Selection of a crystal by surface energy from films that contain sulfur

Among 14 films that contain sulfur, the search looks for a surface energy of 0.33 J/m², allowing 0.04 J/m². Each candidate is calculated separately with LDA in CP2K.

Each candidate has a mean nearest-neighbour distance from earlier calculations. These are listed below.

| candidate | crystal structure | film | mean nearest-neighbour distance (Å) |
|---|---|---|---|
| PbS(001) | rock salt | 14.6 Å | 2.7757 |
| CoSbS(100) | Pmn2_1 | 9.1 Å | 2.2219 |
| Pb2SeS(11-20) | R3m | 8.4 Å | 2.7202 |
| Al2CS(11-20) | R3m | 6.9 Å | 1.9667 |
| Pb4SeS3(10-10) | R-3m | 6.1 Å | 2.6681 |
| LaSO(110) | Cmce | 5.4 Å | 2.1471 |
| AlTlSeS(11-20) | R3m | 3.7 Å | 2.5046 |
| Sc2GeS4(100) | I-4m2 | 5.2 Å | 2.4057 |
| CdZnS2(11-20) | P3m1 | 3.9 Å | 2.2797 |
| HgSO4(100) | Pmn2_1 | 6.6 Å | 1.6084 |
| NiS(11-20) | R3m | 4.7 Å | 2.1676 |
| Cd2HgTe2S(010) | Imm2 | 6.7 Å | 2.6304 |
| TiMo2S4(010) | C2/m | 4.7 Å | 2.3155 |
| Sn2SeS(100) | Pmn2_1 | 4.1 Å | 2.6359 |

The search is guided by earlier results for films that contain sulfur, in which a larger mean nearest-neighbour distance mostly came with a lower surface energy.

Run 1: HgSO4(100), with a surface energy of 0.47 J/m².

The result exceeds the target. Next comes Al2CS(11-20), whose mean nearest-neighbour distance is larger at 1.9667 Å. Result: 1.46 J/m².

With Al2CS(11-20), the value moved away from the target instead of toward it. The mean nearest-neighbour distance is only a rough guide. The search proceeds. Since the value is above the target, the search moves to a larger mean nearest-neighbour distance. PbS(001), at 2.7757 Å, yields 0.36 J/m².

This matches 0.33 J/m² within the tolerance. The search ends here.